Among 12 crystals that contain oxygen, I searched for a mean nearest-neighbour distance of 1.3641 Å within 0.0200 Å, running PBE in VASP for one candidate at a time. Candidates with their known mean atomic mass:

```
candidate  structure  mean atomic mass (u)
CaTiO3          Imma                  27.2
TiTaO4        Cmc2_1                  48.8
HfW3S4O4        Cmmm                  76.9
BaCoSO          Cmcm                  61.1
MgTi2CdO6         R3                  32.8
YMnO3             R3                  38.4
HfGe3O8         C2/m                  43.7
In2PO5           P-1                  42.6
LuGaAg2O4       C2/m                  65.6
ZrHfPb2O6       I4/m                  78.0
HfTiO4          Cmmm                  48.4
LiAgH2O2          Pm                  24.8
```

The choice is guided by earlier results for crystals that contain oxygen, where a higher mean atomic mass mostly came with a larger mean nearest-neighbour distance. The calculated mean nearest-neighbour distance of TiTaO4, the first candidate, is 1.9388 Å. Too high, so next a crystal with a lower mean atomic mass: LiAgH2O2 (24.8 u), which gives 1.3657 Å. That is close enough to 1.3641 Å to be within the tolerance, so this crystal is the one sought.